I looked for the biaxial strain in the (0001) plane at which Co2NiSiGe (P-6m2) has an in-plane stress of -9.033 GPa, allowing 0.900 GPa either way, and used SevenNet-l3i5 in SevenNet 0.13.0 for every run. The available settings are -3, -1.5, +1.5 and +3 %. No runs are possible between or beyond these values.

My first run was at -1.5 %. It gave -4.073 GPa. The value so far is too high. Since more stretching needs more tensile stress, I moved to -3 %, which gave -8.561 GPa. Since this lies within the tolerance, no further runs were needed. The search took two runs in total.